Matching a given maximum atomic spin moment among crystals that contain nickel

The aim is to find which of 14 crystals that contain nickel has a maximum atomic spin moment of 1.8 μB, within 0.1 μB. The maximum atomic spin moment is calculated for one candidate at a time with PW91 in FLEUR. Before these calculations, the structures had been relaxed with PBE.

Earlier calculations give the following values of density of states near the Fermi level for the candidates.

| candidate | DOS within 0.2 eV of the Fermi level (states/eV per atom) |
|---|---|
| AlCoNi (half-Heusler) | 1.56 |
| CoNiPdRu (Pmmm) | 1.37 |
| AlFeNi2 (P4/mmm) | 0.80 |
| NiCu (C2/m) | 1.08 |
| MnFeNiCu (Pmmm) | 0.92 |
| MnFe4CoNi2 (P4/mmm) | 1.26 |
| AlCoNiPt (P4mm) | 1.04 |
| FeNi3 (C2/m) | 1.21 |
| MnNiO2 (I4_1/amd) | 0.61 |
| Mn3Ni3Ge2 (Amm2) | 0.93 |
| FeNi2Rh (P3m1) | 1.54 |
| Co2NiRu3 (P4/mmm) | 1.53 |
| Ni3Pd (C2/m) | 1.65 |
| Ni3Pt (Cu3Au type) | 1.62 |

Among crystals that contain nickel, earlier calculations indicate that those with a higher density of states near the Fermi level generally have a smaller maximum atomic spin moment, and the selection was made on this basis. The search begins with AlCoNi, which gives 0.7 μB. Since the result is too low, FeNi3 is chosen next for its lower density of states near the Fermi level of 1.21 states/eV per atom. Its calculated value is 2.7 μB. A linear estimate based on the two most recent results suggests a density of states near the Fermi level near 1.37 states/eV per atom. Calculated next is CoNiPdRu, the nearest remaining at 1.37 states/eV per atom, giving 1.8 μB. This crystal is therefore the one sought.